Task: among 10 crystals that contain nitrogen, find one whose band gap is 0.286 eV, within 0.060 eV. The band gap comes from SCAN calculations in VASP, done one at a time. Before these calculations, the structures had been relaxed with PBEsol. The candidates and their known mean atomic masses are as follows.

| candidate | mean atomic mass (u) |
|---|---|
| B3PN2 (I-4m2) | 15.24 |
| ScN (rock salt) | 29.48 |
| TaNb5N6 (P-6) | 60.79 |
| ZrHf5N6 (P4/mmm) | 88.98 |
| HfTiNbN3 (Imm2) | 60.21 |
| Y4GaN5 (R3m) | 49.54 |
| ScInN2 (P-6m2) | 46.95 |
| Sc2TiAgN4 (P-6m2) | 37.71 |
| Al3Ga2BN6 (P31m) | 26.27 |
| AlGaPN (P3m1) | 35.42 |

Among crystals that contain nitrogen, a higher mean atomic mass mostly goes with a smaller band gap, according to earlier results. The search uses this as a guide. AlGaPN is calculated first. The result is 0.000 eV. Too low. The search moves to a lower mean atomic mass and takes ScN (29.48 u). Its result is 0.287 eV. The result meets the target value 0.286 eV. This crystal is the one sought, found after two runs.